**Finding the biaxial strain in the (001) plane that gives Mn2Al2GaGe (P4mm) the wanted strain normal to the plane**

This memo tracks a search on Mn2Al2GaGe (P4mm). The biaxial strain in the (001) plane is varied until the strain normal to the plane is -0.8 % within 0.1 %. All runs use PBE in GPAW 26.7.0. We can run at -1.6, -0.8, +0.8 and +1.6 % and at no other setting.

First run, at -1.6 %: 0.8 %. It is known that a crystal that is stretched in a plane usually gets thinner across it. The value is too high, so +0.8 % is the next setting. It gives -0.4 %.

The last two points, joined by a straight line, hit the target near +1.60 %. Next run: +1.6 %. Result: -0.9 %. This is within the tolerance. The search ends after three runs.